Finding a target band gap among crystals of space group I-42d

Among 14 crystals of space group I-42d, which one has a band gap of 1.02 eV (within 0.08 eV)? We compute candidates singly with PBE in GPAW. We take the crystal structures from an earlier relaxation with r2SCAN. For each candidate, the mean atomic mass is already known:

| candidate | mean atomic mass (u) |
|---|---|
| InAgS2 | 71.7 |
| SiGe2Pb | 95.1 |
| GaCuSe2 | 72.8 |
| AgGaS2 | 60.4 |
| ZnCdTe2 | 108.2 |
| AlCuSe2 | 62.1 |
| SiGe2Sn | 73.0 |
| ZnSiP2 | 38.9 |
| SiO2 | 20.0 |
| CuBSe2 | 58.1 |
| TlCuSe2 | 106.5 |
| InCuSe2 | 84.1 |
| CdSiBi2 | 139.6 |
| AlAgS2 | 49.7 |

To choose candidates, we use a trend from earlier results: among crystals of space group I-42d, a higher mean atomic mass mostly comes with a smaller band gap.

A first calculation for TlCuSe2 yields 0.00 eV. We need a lower mean atomic mass and take InCuSe2, with 84.1 u. It returns 0.00 eV. That is too low, so we take a crystal with a lower mean atomic mass: AlCuSe2, with 62.1 u. It gives 1.03 eV. The result satisfies the target 1.02 eV, so the search ends here. It takes three runs.